**Looking through crystals that contain molybdenum for a given maximum zone-centre phonon frequency without LO shift**

I used PET-MAD-S 1.6 in UPET to find which of 12 crystals that contain molybdenum reaches a maximum zone-centre phonon frequency without LO shift of 377.51 cm⁻¹. The tolerance was 20.00 cm⁻¹, and each run covered one candidate.

From earlier calculations we have the mean nearest-neighbour distance for each candidate:

\begin{tabular}{lr}
\hline
candidate & mean nearest-neighbour distance (Å) \\
\hline
YInMoSnS8 (I-4m2) & 2.36 \\
HfTaMo4 (Cmmm) & 2.75 \\
W3MoSi7Ge (Pmm2) & 2.58 \\
Mo4Ge3Sn (R3m) & 2.55 \\
MoSiC2 (P6\_3mc) & 1.92 \\
CsLiMoS4 (F-43m) & 2.51 \\
YInMoSiS8 (I-4m2) & 2.26 \\
TaW2Mo3 (P4/mmm) & 2.75 \\
HfMoC (P31m) & 2.17 \\
TiTaMoSi6 (P2) & 2.53 \\
In2MoB2 (Imm2) & 2.10 \\
HfMoSiC (R3m) & 2.29 \\
\hline
\end{tabular}

Earlier results for crystals that contain molybdenum show that those with a larger mean nearest-neighbour distance mostly have a lower maximum zone-centre phonon frequency without LO shift. I used that to choose among the candidates. I started with Mo4Ge3Sn, which gives 305.55 cm⁻¹. The result is below the target. I moved to a crystal with a smaller mean nearest-neighbour distance, CsLiMoS4 with 2.51 Å. It comes out at 504.55 cm⁻¹. That is too high. So the next candidate has a larger mean nearest-neighbour distance: TiTaMoSi6, at 2.53 Å. It gives 398.20 cm⁻¹. The short answer is that the search found nothing. In total it took three runs. Based on what we computed and on the search rule, the mean nearest-neighbour distance we need lies between 2.53 Å and 2.55 Å. I went through the candidates we had not tried yet. None of them has a mean nearest-neighbour distance in that range. The best we got was 398.20 cm⁻¹, for TiTaMoSi6.